# Solution: picking one of the single layers with a set ionisation energy

Sought is a crystal among 8 single layers whose ionisation energy lies within 0.10 eV of 6.51 eV. Calculations use PBE+U in VASP, one candidate after another. The crystal structures were relaxed beforehand with another method, PBEsol. Given data: the band gap of every candidate, taken from earlier calculations.

```
candidate  band gap (eV)
ZnCdBr4              3.5
ZnCdF4               4.4
ZrMo2O8              3.5
MoS3                 0.6
ZnCdCl4              4.3
MoO3                 1.9
ZnCdI4               2.3
CuBrCl               1.0
```

Earlier results for single layers show that those with a larger band gap mostly have a higher ionisation energy. This guides the choice of the next candidate.

Candidate one, MoO3, has an ionisation energy of 8.47 eV.

To bring the value down, MoS3 is taken next, since its band gap is smaller (0.6 eV). The result is 6.12 eV.

A straight line through the last two results puts the target at a band gap of about 0.8 eV. Of the crystals left, CuBrCl comes nearest (1.0 eV) and gives 6.70 eV.

Based on the results so far and the search rule, the band gap of the wanted crystal should lie between 0.6 eV and 1.0 eV. None of the untried candidates has a value there, so the search stops without a result. The closest value, 6.70 eV, belongs to CuBrCl.